# Finding the biaxial strain in the (001) plane at which Si3GeC2 (Cm) reaches a set in-plane stress

Question: which biaxial strain in the (001) plane gives Si3GeC2 (Cm) an in-plane stress of −1.271 GPa, within 0.200 GPa? It is answered by runs with SevenNet-l3i5 in SevenNet 0.13.0. Only the following settings are available: -1.5, -0.75, +0.75 and +1.5 %.

The first run, at −1.5 %, gives −2.346 GPa. Known from physics: more stretching needs more tensile stress. With the current value too low, the search moves to +0.75 % and obtains 1.117 GPa. Next comes −0.75 %, the available setting nearest to −0.80 %, where a straight line through the last two runs reaches the target. It gives −1.149 GPa. This is within the tolerance, so the search ends here.